Among 9 crystals that contain bismuth, one with a shear modulus of 16 GPa ± 1 GPa is sought. Each candidate is calculated in turn, using PET-OMAD-S in UPET. For each candidate, the mean nearest-neighbour distance is already available from earlier calculations. Values are listed below.

\begin{tabular}{lr}
\hline
candidate & mean nearest-neighbour distance (Å) \\
\hline
K2AuBi (Cmcm) & 3.12 \\
GeSnBi2Te5 (P1) & 2.94 \\
Sc2BiSb (P4/mmm) & 2.93 \\
V4AgBiO12 (P-1) & 1.77 \\
PtBi2 (Pa-3) & 2.78 \\
Ca5Bi3 (P6\_3/mcm) & 3.18 \\
Cu3Au3Sn5Bi (P3m1) & 2.68 \\
CsBiSe2 (R-3m) & 3.10 \\
TlBiSe2 (R-3m) & 3.01 \\
\hline
\end{tabular}

The choice relies on earlier results for crystals that contain bismuth: where the mean nearest-neighbour distance is larger, the shear modulus is mostly lower. Candidate 1, Cu3Au3Sn5Bi: shear modulus 27 GPa. Too high. Next is K2AuBi, with the larger mean nearest-neighbour distance of 3.12 Å, giving 7 GPa. From a straight line through the last two points, the target corresponds to a mean nearest-neighbour distance of about 2.92 Å. Sc2BiSb, at 2.93 Å, comes nearest among those left and yields 36 GPa. A straight line through the last two results puts the target at a mean nearest-neighbour distance of about 3.06 Å. Nearest among those left: CsBiSe2 (3.10 Å), giving 16 GPa. This crystal is the one sought. Search complete.